Screening crystals of three elements for a target maximum zone-centre phonon frequency without LO shift

For 13 crystals of three elements I look for a maximum zone-centre phonon frequency without LO shift of 244 cm⁻¹, allowing 20 cm⁻¹. The maximum zone-centre phonon frequency without LO shift is calculated in UPET 0.3.1 with PET-OMat-S, one candidate after another. Each candidate's mean atomic mass is given below. These values are known before the search starts.

| candidate | structure | mean atomic mass (u) |
|---|---|---|
| Ni4PdPt | R-3m | 89.38 |
| InAlN2 | P3m1 | 42.45 |
| MnAgAs | P4/nmm | 79.24 |
| CoNi2Cu2 | R3m | 60.68 |
| Fe2Co3Ni3 | Pmmm | 58.07 |
| ReTcO6 | P4/mmm | 47.40 |
| AlGa4As5 | I-4 | 68.05 |
| SiSnPb | Cm | 118.00 |
| SrGa2As2 | P2_1/c | 75.38 |
| Ti3Rh2Mo | P4/mmm | 74.23 |
| Cu2AgGe | Heusler | 76.90 |
| CaPI | Fmmm | 65.98 |
| Li2MgSn | Heusler | 39.22 |

Earlier results for crystals of three elements show that those with a higher mean atomic mass mostly have a lower maximum zone-centre phonon frequency without LO shift, and I use this to guide the choice. The first candidate is Fe2Co3Ni3, and its maximum zone-centre phonon frequency without LO shift comes out as 276 cm⁻¹. Since the result lies above the target, I choose a candidate with a higher mean atomic mass. It is CoNi2Cu2 (60.68 u), and the result is 282 cm⁻¹. Contrary to the rule of thumb, CoNi2Cu2 lands further from the target. The mean atomic mass evidently does not decide everything, and the search goes on. Since the result lies above the target, I choose a candidate with a higher mean atomic mass. It is AlGa4As5 (68.05 u), and the result is 334 cm⁻¹. This goes against the rule: AlGa4As5 lies further from the target than before. So mean atomic mass alone does not settle the matter, and I continue. To bring the value down I take Cu2AgGe, whose mean atomic mass of 76.90 u is higher. It yields 165 cm⁻¹. The linear estimate through the last two points is a mean atomic mass of 72.76 u. The nearest candidate still open is Ti3Rh2Mo, with 74.23 u. The result is 296 cm⁻¹. To bring the value down I take SrGa2As2, whose mean atomic mass of 75.38 u is higher. It yields 252 cm⁻¹. So this is the crystal the search was meant to find.